Goal: find the thickness of a film with (010) faces at which the surface energy of TiSi (Cmmm) is 1.257 J/m², give or take 0.007 J/m². The calculations are done with PBEsol in VASP. The available settings are 4.1, 6.2, 8.2 and 10.3 Å, and no others can be run.

At 10.3 Å, the first calculation gives 1.391 J/m². With the first run at one end of the range and its value too high, the remaining choices all lie on one side. Running 8.2 Å gives 1.388 J/m². The last step went the right way but not far enough, so we go further, to 4.1 Å. It gives 1.259 J/m². This is close enough to the target of 1.257 J/m², which ends the search after three runs.